The density of GaSb (zinc blende) depends on the share of Ga replaced by Al, and the task is to find the setting at which it equals 5.59 g/cm³ within 0.07 g/cm³. All calculations use PBEsol in VASP. Only the settings 0, 25, 50, 75 and 100 % are available for the runs.

The search begins at 75 %, where the result is 4.54 g/cm³. Because the result is too low and a single run cannot reveal the direction to take, a further calculation follows at 25 %. It gives 5.22 g/cm³.

The change was in the right direction, though too small, and the setting is therefore taken further, to 0 %. The result is 5.57 g/cm³. With this result the target of 5.59 g/cm³ is met within the tolerance, and the search ends.